Among 13 crystals of space group P4/mmm, we look for one whose effective electron mass is 0.12 mₑ, to within 0.02 mₑ. Each candidate is calculated separately with PBE, using GPAW 26.7.0. From earlier calculations, the band gap of each candidate is already known. The values are listed below.

```json
[
  {"candidate": "HfAl2GeO6", "band gap (eV)": 2.0},
  {"candidate": "YHF2", "band gap (eV)": 4.1},
  {"candidate": "Tl2SnPbI6", "band gap (eV)": 0.7},
  {"candidate": "BaSn3Pb2O9", "band gap (eV)": 0.8},
  {"candidate": "CaZrSO2", "band gap (eV)": 1.9},
  {"candidate": "Sr3Ti2SnO9", "band gap (eV)": 1.9},
  {"candidate": "BaPbTe2", "band gap (eV)": 1.1},
  {"candidate": "HfAl2PbO6", "band gap (eV)": 2.2},
  {"candidate": "HfAl2SnO6", "band gap (eV)": 1.7},
  {"candidate": "CsLiPb2Cl6", "band gap (eV)": 2.2},
  {"candidate": "YAlN2", "band gap (eV)": 0.3},
  {"candidate": "Sr2TiPbO6", "band gap (eV)": 0.3},
  {"candidate": "Na2BrF", "band gap (eV)": 4.5}
]
```

For crystals of space group P4/mmm, earlier results suggest a simple trend: the band gap and the effective electron mass tend to rise together, so a larger band gap mostly means a larger effective electron mass. We let this trend guide the search. For Sr3Ti2SnO9, the first crystal we calculate, the effective electron mass is 0.65 mₑ. That lies above the target, so we look for a smaller band gap. The choice is YAlN2, whose band gap is 0.3 eV, and the result is 0.07 mₑ. This is too low, so we turn to a crystal with a larger band gap: Tl2SnPbI6, whose band gap is 0.7 eV. It gives 0.13 mₑ. With this, the target of 0.12 mₑ is met, and the search among the crystals ends.